The search covers 13 crystals of space group C2/m that contain carbon, looking for a density of 12.5 g/cm³ give or take 0.4 g/cm³. Each candidate is calculated in turn, with PBE in VASP. The mean atomic mass of each candidate is already known and is listed below.

| candidate | mean atomic mass (u) |
|---|---|
| Ta3NbC4 | 85 |
| ZrHf3C2N2 | 85 |
| HfV2C3 | 53 |
| Ti6CN5 | 31 |
| ZrHf2MoC4 | 74 |
| ZrHf2WC4 | 85 |
| Zr6CN5 | 52 |
| Si4C | 25 |
| Sr2ZrP4C | 50 |
| Hf6CN5 | 96 |
| AlAuC2N4 | 38 |
| Ta3WC4 | 97 |
| Li2CO3 | 12 |

For crystals of space group C2/m that contain carbon, earlier results link a higher mean atomic mass with a higher density in most cases. That trend steers the choice of candidate.

For Ta3WC4, the first candidate, the density is 14.6 g/cm³.

Above the target, so the search moves to a lower mean atomic mass. Ta3NbC4, with 85 u, gives 12.6 g/cm³.

This is the crystal that was looked for, so the search ends here.